The aim is to find the strain along [0001] under uniaxial stress at which MoC (WC type) has a Fermi velocity of 5.43 ×10⁵ m/s (within 0.01 ×10⁵ m/s), using PBE calculations carried out with FLEUR MaX-R8.1. Only the settings -1, -0.5, 0, +0.5 and +1 % were accessible in the calculations.

A value of 5.49 ×10⁵ m/s is obtained in the first run, at 0 %. This is above the target, and since a single run does not show which direction to take, a second run follows at −1 %, giving 5.61 ×10⁵ m/s. Next, +0.5 % is chosen as the available setting nearest to +0.50 %, where a straight line through the last two results meets the target. It gives 5.43 ×10⁵ m/s. With this value inside the tolerance, the search is complete.